The question is which of 13 crystals that contain molybdenum has a density of states near the Fermi level of 0.92 states/eV per atom, to within 0.03 states/eV per atom. Candidates are calculated one after the other with PBEsol in VASP.

The mean nearest-neighbour distance of every candidate is known from earlier calculations. The following table collects these values.

| candidate | structure | mean nearest-neighbour distance (Å) |
|---|---|---|
| Pt2WMo | P4/mmm | 2.71 |
| TiMo3N4 | P-6m2 | 2.13 |
| W3Mo2C5 | Cm | 2.19 |
| HfMoSiN | R3m | 2.27 |
| MnWMoB2 | Cmmm | 2.13 |
| WMoO5 | Amm2 | 1.90 |
| MoGe2 | I4/mmm | 2.67 |
| PtRhMo6 | P4/mmm | 2.76 |
| W3Mo2C5 | P-6m2 | 2.19 |
| MoSi4C5 | P3m1 | 1.90 |
| Ti2NiMo | Heusler | 2.63 |
| CrMoC2 | P4/mmm | 2.10 |
| NbMo3 | Cmmm | 2.70 |

For crystals that contain molybdenum, those with a larger mean nearest-neighbour distance have mostly shown a higher density of states near the Fermi level in earlier results. The choice of the next candidate follows this pattern.

1. The calculation begins with Ti2NiMo and yields 0.53 states/eV per atom.
2. Too low a value calls for a larger mean nearest-neighbour distance. The candidate PtRhMo6, with 2.76 Å, is calculated next and gives 0.94 states/eV per atom.

This crystal is therefore the one sought, and the search ends.